### Finding the pressure that gives CaZrO3 (cubic perovskite) a chosen density

The aim is a density of 4.349 g/cm³ for CaZrO3 (cubic perovskite), within 0.005 g/cm³, and the setting to vary is the pressure. Each run is an r2SCAN calculation in VASP 6.6.1. For this question I work with the settings 0, 1.5, 3 and 4.5 GPa only, because those are the ones at which a run can be done.

The first run, at 0 GPa, gives 4.276 g/cm³. I have a value that is too low. Because pressure raises the density, the next setting to try is 3 GPa, and it yields 4.349 g/cm³. The result lies within the tolerance of the target, so I am done after two runs.